## Adjusting biaxial strain in the (001) plane to set the band gap of Si3Ge2SnN8 (Pm)

Target: band gap of Si3Ge2SnN8 (Pm) equal to 2.25 eV, tolerance 0.02 eV. Variable: biaxial strain in the (001) plane. Method: PBEsol. Program: VASP 6.6.1. Runs are available only at the following settings: 0, +1.2, +2.4 and +3.6 %.

The first run is made at 0 % and gives 2.53 eV. The initial run, at the outermost available setting, gave a value that is too high. One side of the range is left. +1.2 % is tried next and yields 2.41 eV.

Assuming a linear dependence between the last two runs gives +2.8 %. The closest setting available, +2.4 %, yields 2.24 eV. The tolerance is met. No further runs are made.